For BiTeI (single layer), the biaxial strain in its plane that gives a film height of 3.770 Å, within 0.005 Å, is sought here with r2SCAN in GPAW. Calculations can be carried out only at the following settings: -0.75, 0, +0.75 and +1.5 %.

The search starts at -0.75 %, which gives 3.798 Å.

With the first run at the end of the available range and its result too high, all remaining candidates lie on one side. +0.75 % is tried next and gives 3.735 Å.

Drawing a straight line through the last two results points to about -0.08 %. At 0 %, the nearest setting available, the result is 3.767 Å.

The search is complete, since this value is within the tolerance.